This example searches among 8 crystals of three elements. The goal is a band gap of 1.19 eV, within 0.10 eV. Each run calculates one candidate with LDA in GPAW 26.7.0. Structure relaxation was done earlier, with r2SCAN. The mean atomic mass is known in advance for each crystal. Here are the values.

```
candidate          mean atomic mass (u)
YAlO3 (R-3c)                      32.78
KHgSe (C2/m)                     106.22
Lu2Pd2Pb (P4/mbm)                154.00
Si5SnN8 (Pm)                      26.51
Ga2CdS4 (Ama2)                    54.30
TaAlRu (Amm2)                    103.00
HfTi5Sn4 (P4/m)                   89.27
MgCdSe2 (P-4m2)                   73.66
```

Earlier results for crystals of three elements show that those with a higher mean atomic mass mostly have a smaller band gap. We use this to choose the next candidate. We start with TaAlRu. The result is 0.00 eV. This is too low. So we pick a crystal with a lower mean atomic mass: MgCdSe2, with 73.66 u. It gives 1.23 eV. This is the crystal sought. We found it after two runs.